# Matching a wanted minimum direct gap within crystals of space group C2/m

The task: find, among 14 crystals of space group C2/m, a crystal whose minimum direct gap is 1.677 eV within 0.090 eV. We run r2SCAN+D3(BJ) in the unnamed code, one candidate at a time.

For each candidate, the volume per atom is already known from earlier calculations, as listed here.

| candidate | volume per atom (Å³) |
|---|---|
| Sc2Se3 | 23.9 |
| InS | 23.6 |
| GaTe | 30.5 |
| Sc2S3 | 21.0 |
| Mg2V2O7 | 11.9 |
| Sc4AlGaN6 | 10.5 |
| Sc2O3 | 11.9 |
| Y3Sc4N7 | 12.7 |
| HfSn2Se2S4 | 24.2 |
| BiBr | 35.1 |
| ZrSn2Se2S4 | 24.3 |
| SbSe2 | 27.4 |
| YSc4N5 | 11.9 |
| WSeS | 19.3 |

We can use what is known for crystals of space group C2/m. In earlier results, those with a larger volume per atom mostly had a smaller minimum direct gap, so that is how we pick.

First up is HfSn2Se2S4, which gives 0.927 eV.

Since that is too low, we choose WSeS, with a smaller volume per atom of 19.3 Å³, and obtain 1.655 eV.

So this crystal is the one we were looking for.